**Searching crystals of space group C2/m for a target formation energy**

Which of 11 crystals of space group C2/m has a formation energy of −1.8285 eV/atom, within 0.0900 eV/atom? We calculate the formation energy candidate by candidate with PBEsol in the unnamed plane-wave code.

The following table gives the mean nearest-neighbour distance of the candidates, as obtained in earlier calculations.

| candidate | mean nearest-neighbour distance (Å) |
|---|---|
| ZrHfTi2N4 | 2.16 |
| Ca2Mg4Te5S | 2.89 |
| LaNbO4 | 1.99 |
| NbW4Mo | 2.73 |
| Ba6NO3F2 | 2.69 |
| Y6ScAlN8 | 2.34 |
| Co3Pt2Si10 | 2.30 |
| LuGaO3 | 1.91 |
| Na2CO3 | 1.67 |
| In2Si2O7 | 1.72 |
| Ca3Nb2O8 | 1.94 |

The choice follows a trend seen in earlier results for crystals of space group C2/m. Those with a larger mean nearest-neighbour distance mostly also have a higher formation energy.

1. The first candidate is Co3Pt2Si10, and its formation energy comes out as −0.5591 eV/atom.
2. This is too high, so we take a crystal with a smaller mean nearest-neighbour distance next: In2Si2O7, whose mean nearest-neighbour distance is 1.72 Å. It gives −2.3155 eV/atom.
3. From a linear estimate through the last two points, the target lies at a mean nearest-neighbour distance of about 1.88 Å. LuGaO3, at 1.91 Å, comes closest and returns −2.7523 eV/atom.
4. With LuGaO3 we move away from the target despite its mean nearest-neighbour distance. We keep searching. Since the result is too low, we go to a larger mean nearest-neighbour distance: ZrHfTi2N4, at 2.16 Å, gives −1.8777 eV/atom.

This crystal is the one the search looks for, and the search ends after four runs.